For Ti2W5 (C2/m), we search for the strain along [010] under uniaxial stress that gives a transverse strain of −0.532 %, within 0.050 %, using EAM as implemented in LAMMPS 22 Jul 2025. We compute this quantity only at -1.6, -0.8, +0.8 and +1.6 %.

Starting at −1.6 %, we obtain a value of 0.506 %.

The value so far is too high. Since a crystal that is stretched in one direction usually shrinks across it, the next run uses −0.8 %, which gives 0.251 %.

From a linear estimate, the target lies at about +1.66 %. The nearest setting we can use is +1.6 %, and it yields −0.498 %.

With this value inside the tolerance around the target of −0.532 %, the search concludes.